## Tuning the density of HfMoCN (P3m1) by biaxial strain in the (0001) plane

This search concerned the biaxial strain in the (0001) plane needed for HfMoCN (P3m1) to reach a density of 11.296 g/cm³, within 0.030 g/cm³. The density was calculated with PBEsol, using GPAW 26.7.0. Runs were possible at -3.6, -2.4, -1.2 and 0 % and at no intermediate or further settings.

Starting at 0 %, the first result was 11.137 g/cm³. The result up to this point had been too low. As stretching a crystal usually lowers its density, -2.4 % lay on the side that should correct this, and it gave 11.462 g/cm³. A straight line through the last two runs reached the target at about -1.2 %. The nearest available setting was -1.2 %, which gave 11.291 g/cm³. This was within the tolerance, and the search ended there.